### Screening crystals that contain nickel for a target shear modulus

The goal was to identify which of 10 crystals that contain nickel has a shear modulus of 38 GPa to within 1 GPa. For this purpose, the shear modulus was calculated with EAM in LAMMPS 22 Jul 2025, one candidate after another.

The following table gives, for each candidate, the volume per atom known from earlier calculations.

| candidate | structure | volume per atom (Å³) |
|---|---|---|
| Ni3Cu4 | I4/mmm | 11.549 |
| NiPd | C2/m | 13.121 |
| NiPt2W | P4/mmm | 14.495 |
| AlNiCu2Ag | Pm | 13.994 |
| Fe2Ni2Pd3Pt | Pmm2 | 13.077 |
| Fe2CoNi4Pd | C2/m | 11.731 |
| Fe3NiPdPt | P3m1 | 12.114 |
| CoNi3Pd2 | Amm2 | 12.428 |
| Co3Ni2Ag | P-3m1 | 12.301 |
| Fe3Ni5Pt4 | Amm2 | 11.967 |

For crystals that contain nickel, a larger volume per atom has mostly been found alongside a lower shear modulus in earlier results, which informed the order in which candidates were examined. The first candidate, Ni3Cu4, gives a shear modulus of 62 GPa. As the value lies above the target, the search continued with AlNiCu2Ag, which has a larger volume per atom of 13.994 Å³ and gives 31 GPa. A straight line through the last two results puts the target at a volume per atom of about 13.442 Å³. Of the candidates left, NiPd comes nearest, with 13.121 Å³. It gives 44 GPa. The search does not yield a crystal with the desired properties. On the basis of the results already in hand and the rule that directed the choice of candidates, such a crystal would have a volume per atom from 13.121 Å³ to 13.994 Å³, but none of the untried candidates lies in this range. The nearest approach to it came from NiPd, with 44 GPa.